Searching crystals that contain bismuth for a target formation energy

We search among 13 crystals that contain bismuth for one with a formation energy of −0.61 eV/atom within 0.10 eV/atom, computing one candidate at a time with PBE in CP2K. Before the search starts, we list the volume per atom of each candidate from earlier calculations.

| candidate | structure | volume per atom (Å³) |
|---|---|---|
| YBiTeO2 | I4mm | 20.215 |
| Ga2In2BiP3 | Cm | 26.582 |
| SnPbBiP | R3m | 35.286 |
| Ba2ZnBiSb | Ima2 | 38.488 |
| GaBi3Br3 | Pm-3m | 33.944 |
| Al3BiO6 | Cm | 11.993 |
| Ni4BiAs3 | Pmm2 | 16.151 |
| KBiS2 | R-3m | 28.204 |
| Sc3BBi | Pm-3m | 20.573 |
| K2NbBiO6 | Fm-3m | 14.287 |
| AgBi2 | P6/mmm | 29.245 |
| TaBiSe4 | Cm | 28.955 |
| Sr4NbBiO8 | C2/m | 17.052 |

Earlier results indicate that, among crystals that contain bismuth, the formation energy is mostly higher when the volume per atom is larger. We let this guide the search.

1. We begin with AgBi2 and find 0.22 eV/atom.
2. This is too high, so we take a crystal with a smaller volume per atom next: Sc3BBi, whose volume per atom is 20.573 Å³. It gives −0.60 eV/atom.

That is within the tolerance, so the search has found its crystal.